## Screening carbon vacancies in crystals that contain nitrogen by defect formation energy

We ask which of 10 carbon vacancies in crystals that contain nitrogen has a defect formation energy of 1.08 eV, within 0.05 eV. We compute the defect formation energy for one candidate at a time with PBE in Quantum ESPRESSO 7.5.

The table gives the outward shift of the neighbours of the candidates, taken from earlier calculations.

| candidate | crystal structure | defect | mean outward shift of neighbours (Å) |
|---|---|---|---|
| TiVCN | R3m | C vacancy, cell of 27 atoms | 0.146 |
| Hf2TiCN2 | P3m1 | C vacancy, cell of 23 atoms | 0.083 |
| Zr2CN | P-3m1 | C vacancy (site 1 of 2), cell of 35 atoms | 0.107 |
| ZrHf2CN2 | I4/mmm | C vacancy, cell of 29 atoms | 0.071 |
| Ti2CN | R-3m | C vacancy, cell of 27 atoms | 0.111 |
| Hf4C3N | Pm-3m | C vacancy, cell of 31 atoms | 0.082 |
| Ti4CN3 | R-3m | C vacancy, cell of 31 atoms | 0.083 |
| Ti3CN2 | P-3m1 | C vacancy, cell of 23 atoms | 0.076 |
| Ti4C3N | R-3m | C vacancy (site 2 of 2), cell of 31 atoms | 0.078 |
| V3CN2 | P-3m1 | C vacancy, cell of 23 atoms | 0.093 |

In earlier results for carbon vacancies in crystals that contain nitrogen, a larger outward shift of the neighbours usually accompanies a lower defect formation energy. Candidates are chosen with this in mind. The C vacancy in V3CN2 is calculated first. The result is 0.00 eV. This falls short of the target. The next candidate has a smaller outward shift of the neighbours. We choose the C vacancy in ZrHf2CN2, with 0.071 Å, which yields 1.69 eV. We draw a straight line through the last two results. It places the target near an outward shift of the neighbours of 0.079 Å. The nearest remaining candidate, the C vacancy in Ti4C3N at 0.078 Å, gives 1.01 eV. A straight line through the last two results puts the target at an outward shift of the neighbours of about 0.077 Å. Among the remaining candidates, the C vacancy in Ti3CN2 comes nearest, at 0.076 Å. It gives 1.07 eV. This lies within the tolerance, so this crystal is the one looked for.